At what biaxial strain in the (001) plane does the density of CaZrMn2Co2 (Imm2) come to 6.71 g/cm³, within 0.01 g/cm³? This is settled by calculations with SevenNet-l3i5 in SevenNet 0.13.0. No settings other than -1, 0, +1 and +2 % were accessible to the calculations.

Starting at -1 %, the result is 6.74 g/cm³. It is known that stretching a crystal usually lowers its density. As the current value is too high, the next run uses +1 % and gives 6.66 g/cm³. By a linear estimate from the last two runs, the target lies at about -0.2 %. The nearest setting, 0 %, yields 6.71 g/cm³. The result meets the target of 6.71 g/cm³ within the tolerance, so the search stops here.